The aim is to find the share of Si replaced by Ge at which Si (diamond) has a volume per atom of 23.86 Å³, within 0.20 Å³. Method: SevenNet-l3i5 in SevenNet. The search is limited to 0, 25, 62.5, 75 and 100 %, as runs at other settings are not possible.

First run: 62.5 %, result 22.35 Å³.

This falls short of the target. To find the direction, a second run is made at 25 %. The result is 21.19 Å³.

Moving the other way, to 75 %, gives 22.82 Å³, after the last step led away from the target.

Right direction, too short a step. The next run goes on to 100 % and gives 23.76 Å³.

That result is close enough to 23.86 Å³. The search stops after four runs.